Calculations with MACE-MPA-0+D3(BJ) in MACE are used to find the biaxial strain in the (001) plane at which the density of CoSbS (P2_13) equals 7.428 g/cm³ within 0.020 g/cm³. Runs are restricted to -2.4, -1.6, -0.8 and 0 %, and the search is confined to these settings.

The first run, at 0 %, gives 7.308 g/cm³. It is known that stretching a crystal usually lowers its density. Because the current value is too low, the next run used −0.8 % and obtained 7.391 g/cm³. Right direction, too small a step. The next run, at −2.4 %, gives 7.560 g/cm³. With the target between the results at −2.4 % and −0.8 %, the run at −1.6 % follows and gives 7.475 g/cm³. No available setting meets the tolerance. The target of 7.428 g/cm³ falls between the results of the adjacent settings −1.6 % and −0.8 %, with −0.8 % the closer at 7.391 g/cm³. By linear interpolation the target would be reached at about −1.15 %.